### Tuning the lattice parameter a of Li4SiSnP4 (Amm2) by pressure

To establish the pressure at which the lattice parameter a of Li4SiSnP4 (Amm2) equaled 10.0294 Å to within 0.0400 Å, a series of PBE calculations was run in CP2K. Only the settings 0, 3, 6 and 12 GPa were available for the calculations.

The starting point was 0 GPa, with a result of 10.5535 Å. The next step followed from the fact that pressure usually shortens the lattice parameters. Given that the value so far was too high, 3 GPa was evaluated and produced 10.3006 Å. A linear estimate based on the last two runs gave about 6.2 GPa, and the next calculation was made at the nearest setting, 6 GPa. It gave 10.0552 Å. This value fell within the tolerance, so the search was concluded after three runs.